We're looking among 10 crystals of space group R-3m that contain selenium for one with a bulk modulus of 68 GPa, to within 1 GPa. We work through them one by one, using PET-MAD-S 1.6 in UPET 0.3.1. From earlier calculations we already know the volume per atom for every candidate. The table lists them.

```
candidate  volume per atom (Å³)
Hg2SeS                   22.532
Y4Te2Se                  29.241
Zn2TeSe                  21.058
Zr2SeC                   16.552
RbTe2Se6                 34.889
Mg5Te3Se2                23.905
Ge4SeS3                  20.521
MgCdSe2                  21.727
MgPb3Se4                 27.205
ZnSnSe2                  22.668
```

So to pick the next candidate, we lean on what earlier results show for crystals of space group R-3m that contain selenium: those with a larger volume per atom mostly have a lower bulk modulus.

We start with ZnSnSe2, and its bulk modulus comes out at 63 GPa. Too low. Next is MgCdSe2, whose volume per atom is smaller at 21.727 Å³, and it gives 65 GPa. Since the result is below the target, we pick Zn2TeSe with its smaller volume per atom of 21.058 Å³. That gives 68 GPa. This one meets the target of 68 GPa within the tolerance, which makes it the crystal we were after.